This search determines the strain along [010] under uniaxial stress that gives BaCaSi4 (P2/m) a mean nearest-neighbour distance of 2.657 Å within 0.001 Å. Each run is a PBE calculation in GPAW. Only the following settings can be computed: -1, 0, +1 and +2 %.

The initial run is at 0 %. It gives 2.654 Å. The next run uses +2 % and gives 2.660 Å. It was chosen because the value so far is too low and stretching a crystal usually moves its atoms apart. Fitting a straight line to the last two results puts the target near +1.0 %. The run is made at +1 %, the nearest available setting, giving 2.657 Å. This is within the tolerance, and the search ends here.